### Choice of biaxial strain in the (10-10) plane for a target in-plane stress in AlIn3O6 (R3)

At what biaxial strain in the (10-10) plane does AlIn3O6 (R3) have an in-plane stress of 5.93 GPa, to within 0.60 GPa? I find out with calculations in VASP, using PBE. The available settings are limited to -2.4, -1.2, +1.2 and +2.4 %. No other settings can be run.

Beginning with -2.4 %, I get -6.58 GPa.

So far the result is too low. It is known that more stretching needs more tensile stress. This points me to +1.2 %, and that run gives 3.05 GPa.

On a straight line through the last two runs the target lies at about +2.3 %, so I go to +2.4 %, the nearest setting on offer. It gives 5.86 GPa.

The result falls inside the tolerance, and I stop the search at this point.